Strain along [001] under uniaxial stress needed for a chosen volume per atom in Al6Sb3AsP2 (Cm)

Which strain along [001] under uniaxial stress brings the volume per atom of Al6Sb3AsP2 (Cm) to 25.835 Å³ within 0.020 Å³? Runs with PBE in the unnamed code answer this. Calculations exist for -1.6, -0.8, 0, +0.8 and +1.6 % and for no other settings.

The first run, at 0 %, gives 25.716 Å³. The value so far is too low. Since stretching a crystal usually gives it more volume, the next setting is +0.8 %. It gives 25.823 Å³. This is within the tolerance, so the search ends.